**A screen of gold-doped crystals for a target change in volume per atom**

Using PBEsol in VASP, we went through 14 gold-doped crystals one candidate at a time, looking for one with a change in volume per atom of 3.19 %, within 0.10 %.

For reference, the table below lists the distance to the site's neighbours of each candidate, taken from earlier calculations.

| candidate | crystal structure | defect | mean distance to neighbours (Å) |
|---|---|---|---|
| RuB2 | Pmmn | Au-doped, cell of 24 atoms | 2.274 |
| La2PbS4 | I-42d | Au-doped, cell of 28 atoms | 2.981 |
| In2Pt | antifluorite | Au-doped, cell of 24 atoms | 2.818 |
| Al | I4/mmm | Au-doped, cell of 36 atoms | 2.841 |
| MgAl2Cu | Cmcm | Au-doped, cell of 32 atoms | 2.667 |
| Al2CoO4 | spinel | Au-doped, cell of 28 atoms | 2.124 |
| ZnNiSb | half-Heusler | Au-doped, cell of 24 atoms | 2.695 |
| MgZnGe2O6 | R3 | Au-doped, cell of 40 atoms | 2.154 |
| Ti2Al2RhRu3 | P4/mmm | Au-doped, cell of 32 atoms | 2.861 |
| FeAl2O4 | spinel | Au-doped, cell of 28 atoms | 2.146 |
| LaZnAgAs2 | P3m1 | Au-doped, cell of 30 atoms | 2.613 |
| NiCuSi | half-Heusler | Au-doped, cell of 24 atoms | 2.423 |
| Cr2NiO4 | spinel | Au-doped, cell of 28 atoms | 2.136 |
| Li3Ag3Sn2 | Pmmm | Au-doped, cell of 32 atoms | 2.919 |

Earlier work on gold-doped crystals shows that their distance to the site's neighbours and change in volume per atom mostly move in opposite directions: a larger distance to the site's neighbours tends to mean a smaller change in volume per atom. This informs our choice.

Calculating Au-doped Al first, we find a change in volume per atom of −0.12 %.

The result falls short of the target, which points to a smaller distance to the site's neighbours. We therefore take Au-doped Al2CoO4 (2.124 Å) and obtain 3.14 %.

The result falls within the tolerance, so this is the crystal the search was after.